The aim was to find which of 12 crystals that contain cadmium had a volume per atom of 30.50 Å³, within 0.70 Å³. The volume per atom was calculated for one candidate at a time with PET-OMAD-S in UPET.

Known values of the mean atomic mass for the candidates were as follows.

| candidate | structure | mean atomic mass (u) |
|---|---|---|
| Zn3CdO4 | Cm | 47 |
| CdPbS2 | P3m1 | 96 |
| CdCu2GeTe4 | I-4 | 103 |
| LiCdC12 | P6/mmm | 19 |
| CdSiSbP | R3m | 73 |
| Mg2CdWO6 | Imm2 | 44 |
| CdSe2 | Pa-3 | 90 |
| ZnCd4Se5 | R3m | 91 |
| Zn3Cd2S5 | R3m | 58 |
| CdTe5 | Pmna | 125 |
| MgCd5Se3S3 | P3m1 | 77 |
| Sc2Cd2P2C | P-6m2 | 56 |

For crystals that contain cadmium, earlier results indicated that the volume per atom was mostly larger when the mean atomic mass was higher. Candidates were picked on that basis.

The first calculation, for Mg2CdWO6, returned 14.78 Å³.

Since the value fell short of the target, CdTe5 was chosen for its higher mean atomic mass of 125 u. Its result was 30.64 Å³.

The match was found here, after two runs.